Goal: find the pressure at which the volume per atom of LiNbSe3 (R-3c) reaches 21.43 Å³, within 0.06 Å³. Calculations with r2SCAN in VASP 6.6.1 are used to answer this. Available settings for the runs: 0, 1, 2 and 4 GPa, and no others.

Run 1, at 0 GPa, comes out at 22.60 Å³. With the value too high and the fact that pressure lowers the volume per atom, 1 GPa is the next setting to run. It yields 22.27 Å³. From the last two runs, a linear estimate gives roughly 3.5 GPa. The closest setting that can be run is 4 GPa, and it yields 21.39 Å³. That is within tolerance, so the search stops here.